**Choice of strain along [001] under uniaxial stress for a target band gap in PbTe (rock salt)**

For PbTe (rock salt) I look for the strain along [001] under uniaxial stress that brings the band gap to 1.27 eV within 0.01 eV. The runs are GLLB-SC calculations done in GPAW. Before these calculations I relaxed the crystal structures with a different method, PBEsol. Only the settings -1.2, 0, +1.2 and +2.4 % are open to calculation.

The first run, at 0 %, gives 1.33 eV.

That is too high, and one run does not show which way to go, so I make a second run at -1.2 %. It gives 1.27 eV.

This meets the target of 1.27 eV within the tolerance, so no further run is needed.